Adjusting biaxial strain in the (001) plane to obtain a given strain normal to the plane for Si3GeO8 (Cmmm)

I want to find the biaxial strain in the (001) plane at which Si3GeO8 (Cmmm) has a strain normal to the plane of 0.47 %, within 0.09 %. For this, I run PBEsol calculations in VASP. The set of settings I can compute is fixed to -1.6, -0.8, +0.8 and +1.6 %, and no other setting can be checked.

I start at +1.6 %. The result is -0.82 %.

The result so far is too low. Since a crystal that is stretched in a plane usually gets thinner across it, I move to -0.8 %, which gives 0.45 %.

This is close enough to 0.47 %, so no further run is needed.